Task for LiAlO2 (R3m): tune the share of Al replaced by Ga until the maximum zone-centre vibration frequency hits 758 cm⁻¹, within 7 cm⁻¹. All runs use r2SCAN in the unnamed code. We can run the calculations only at 0, 33.3, 66.7 and 100 %.

We start at 0 % and get 906 cm⁻¹. The first run sits at an end of the available settings and comes out too high. That leaves settings on one side only. Next is 33.3 %, which gives 890 cm⁻¹. Right direction, too short a step. The next run at 66.7 % gives 876 cm⁻¹.

The last step goes the right way but not far enough. We move on to 100 % and get 757 cm⁻¹. The result falls within the tolerance, and the search ends. Interpolation between the runs gives about 99.7 % for exactly 758 cm⁻¹.